The task here is to find the strain along [010] under uniaxial stress that brings the minimum direct gap of Ga3InN4 (Pm) to 1.321 eV, with a tolerance of 0.006 eV. The answer comes from calculations with SCAN using VASP 6.6.1. Calculations are available only at the following settings: -2, -1, 0, +1 and +2 %.

The first run, at 0 %, gives 1.268 eV. The result is too low, but one run says nothing about the direction. A second run at +1 % gives 1.293 eV. From a straight line through the two most recent results, the target lies at about +2.1 %. So the next run is at +2 %, the nearest available setting. It gives 1.322 eV. That is close enough to 1.321 eV, and the search stops after three runs.

The table below lists all of these runs in the order in which they were made.

```
strain (%),minimum direct gap (eV)
0,1.268
1,1.293
2,1.322
```